The search looks among 9 crystals that contain bromine for one with a bulk modulus of 11.8 GPa ± 1.0 GPa. Candidates are calculated one by one with PET-OMAD-S in UPET. For each candidate, the volume per atom is known from earlier calculations:

<table>
<tr><th>candidate</th><th>structure</th><th>volume per atom (Å³)</th></tr>
<tr><td>CsBr</td><td>rock salt</td><td>46.4</td></tr>
<tr><td>Mg4PBr5</td><td>P-62m</td><td>27.9</td></tr>
<tr><td>Ba3SrBr2N2</td><td>Pm</td><td>27.3</td></tr>
<tr><td>CsK3Br4</td><td>Pm-3m</td><td>38.8</td></tr>
<tr><td>Pb4IBr7</td><td>Cm</td><td>37.0</td></tr>
<tr><td>InAgPBr</td><td>P2/m</td><td>21.7</td></tr>
<tr><td>Cs2BrCl</td><td>Heusler</td><td>35.9</td></tr>
<tr><td>Rb3I2Br</td><td>P4/mmm</td><td>38.7</td></tr>
<tr><td>Cs2InAgBr6</td><td>Fm-3m</td><td>32.5</td></tr>
</table>

The search draws on a trend seen earlier for crystals that contain bromine: a larger volume per atom mostly comes with a lower bulk modulus.

1. The search begins with Cs2BrCl, which gives 16.5 GPa.
2. Above target, so the search moves to Rb3I2Br, with a larger volume per atom (38.7 Å³), and obtains 14.2 GPa.
3. From a straight line through the last two points, the target lies at a volume per atom of about 41.6 Å³, so CsK3Br4, the nearest remaining candidate at 38.8 Å³, is next and gives 13.3 GPa.
4. That is too high, so a crystal with a larger volume per atom comes next: CsBr, with a volume per atom of 46.4 Å³. It gives 12.1 GPa.

The search therefore ends: this is the crystal sought.